Using VASP with PBEsol, runs for MgO (wurtzite) at different values of thickness of a film with (10-10) faces are made until the mean nearest-neighbour distance comes within 0.0010 Å of 1.9427 Å. We can run at 8.6, 11.4, 14.3 and 17.2 Å, with nothing in between.

Starting point 8.6 Å yields 1.9209 Å. Undershoot on run one, taken at the limit of the settings. Moving inward to 11.4 Å, the value is 1.9343 Å. Still short of the target, though the direction was right. Next is 14.3 Å, with 1.9424 Å. This meets the tolerance. Search finished.